## Screening of crystals that contain zinc for a given density

Task: find which of 14 crystals that contain zinc has a density of 4.82 g/cm³, within 0.10 g/cm³. The density is calculated for one candidate at a time with PET-OMat-S+D3(BJ) in UPET 0.3.1. The table below gives the mean atomic mass of every candidate, known in advance.

| candidate | structure | mean atomic mass (u) |
|---|---|---|
| LiZnN | half-Heusler | 28.8 |
| Mg3Zn3Hg2Se4S4 | P1 | 69.6 |
| CsZnPS4 | I-4 | 51.1 |
| Y4MgZnS8 | F-43m | 50.1 |
| MgZn5O6 | P3m1 | 37.3 |
| Zn3Hg3Te5S | P3m1 | 122.3 |
| ZnHgTeSe | Pmm2 | 118.1 |
| ZnCdSeS | I2_12_12_1 | 72.2 |
| ZnCd4Se3S2 | Imm2 | 81.6 |
| MgZn3SeS3 | R3m | 49.4 |
| Zn6P3Br2Cl | P31m | 56.7 |
| ZnPbTeSe | Pmm2 | 119.8 |
| MgZnSiGeO6 | R3 | 28.6 |
| MgZn2Cd2Te5 | R3m | 101.8 |

For crystals that contain zinc, earlier results link a higher mean atomic mass to a mostly higher density. The next candidate is chosen on that basis.

1. The search begins with MgZn3SeS3, for which the result is 3.92 g/cm³.
2. The result is too low. ZnCdSeS, with a higher mean atomic mass (72.2 u), follows and gives 5.04 g/cm³.
3. Fitting a straight line to the last two results gives a mean atomic mass near 67.7 u. Mg3Zn3Hg2Se4S4, with 69.6 u, is closest among those left and returns 4.89 g/cm³.

The value agrees with 4.82 g/cm³ within tolerance, which identifies this crystal as the one being searched for.